At which strain along [11-20] under uniaxial stress does the volume per atom of InCuSe2 (R3m) reach 23.818 Å³, within 0.010 Å³? This was determined with PBEsol calculations in the unnamed code. Runs are restricted to -2, -1, 0, +1 and +2 %.

At 0 %, the initial value is 23.966 Å³.

Given that stretching a crystal usually gives it more volume, and that the value so far is too high, the next setting is -1 %. It gives 23.891 Å³.

Next, -2 % is chosen as the available setting nearest to -2.0 %, where a straight line through the last two results meets the target. It gives 23.812 Å³.

With this value inside the tolerance, the search is complete.

Listed in the following table, in the order in which they were carried out, are all runs described above.

| strain (%) | volume per atom (Å³) |
|---|---|
| 0 | 23.966 |
| -1 | 23.891 |
| -2 | 23.812 |